# Tuning the distance to the site's neighbours of Ti3PdSi4 (Pm) by share of Si replaced by Bi

We run MACE 0.3.16 with MACE-MPA-0 at several values of the share of Si replaced by Bi until the distance to the site's neighbours of Ti3PdSi4 (Pm) lies within 0.02 Å of 2.81 Å. We restrict the calculations to the settings 0, 6.25, 12.5 and 25 %, since the setup admits no others.

We start at 12.5 % and obtain 2.86 Å. Too high. A single run gives no direction, so we add a run at 6.25 %, which yields 2.80 Å. That meets the tolerance, so no further run is needed.